Screening crystals with the Heusler structure for a wanted mean nearest-neighbour distance

Goal: among 10 crystals with the Heusler structure, find one whose mean nearest-neighbour distance is 2.579 Å, allowing 0.008 Å either way. We run r2SCAN in the unnamed plane-wave code for one candidate at a time. We already have the mean atomic mass for each candidate, so we list it here:

| candidate | mean atomic mass (u) |
|---|---|
| LiPd2Ge | 73.10 |
| Al2CuRh | 55.10 |
| LiIn2Rh | 84.87 |
| LiTiPt2 | 111.24 |
| Al2CoPt | 76.99 |
| LiPd2Pb | 106.75 |
| TaWMo2 | 139.17 |
| LiPd2Sn | 84.62 |
| AlFeCo2 | 50.17 |
| Ni2AuSn | 108.27 |

To choose among the candidates, we lean on earlier results for crystals with the Heusler structure. In those, a higher mean atomic mass mostly came with a larger mean nearest-neighbour distance. Starting with LiPd2Ge, we get 2.610 Å. The result is above the target, so we move to a lower mean atomic mass and try Al2CuRh, at 55.10 u. It gives 2.576 Å. This is close enough to the target of 2.579 Å, so the search ends with this crystal after two runs.